The question here is at which share of Hf replaced by Nb the distance to the site's neighbours of HfTeSe (sheet) reaches 2.7552 Å, within 0.0010 Å. Calculations with PET-OMat-S in UPET are used to answer it. Calculations can be run only at the following settings: 0, 8.33, 14.29 and 25 %.

At 0 %, the first calculation gives 2.7939 Å. The starting setting sat at the edge of what is available, and the value it produced is too high. That leaves only settings on one side. Running 14.29 % next gives 2.7547 Å. This meets the tolerance, and no further runs are needed.